Finding the share of S replaced by Se that gives MoTeS (single layer) its target mean nearest-neighbour distance

At which share of S replaced by Se does the mean nearest-neighbour distance of MoTeS (single layer) hit 2.588 Å, within 0.004 Å? We find out by running PBEsol calculations in VASP. Keep in mind that the calculations can only be done at 0, 25, 50, 75 and 100 %.

We start at 75 % and get 2.542 Å. This falls short of the target, but from one run the direction is unclear. A run at 100 % gives 2.586 Å. Good enough: it is inside the tolerance band around 2.588 Å, so no further runs are needed.